### Finding the biaxial strain in the (0001) plane that gives Ga2SbP (R3m) a desired volume per atom

The question here is at which biaxial strain in the (0001) plane the volume per atom of Ga2SbP (R3m) reaches 25.00 Å³, within 0.02 Å³. Calculations with SevenNet-0 in SevenNet 0.13.0 are used to answer it. Calculations are available only at the following settings: -0.5, 0, +0.5 and +1 %.

We begin at 0 % and obtain 24.85 Å³. With the result too low, we can rely on a simple physical fact: stretching a crystal usually gives it more volume. The setting that this suggests next is +0.5 %, and it gives 25.00 Å³. That is close enough to the target of 25.00 Å³, and the search stops.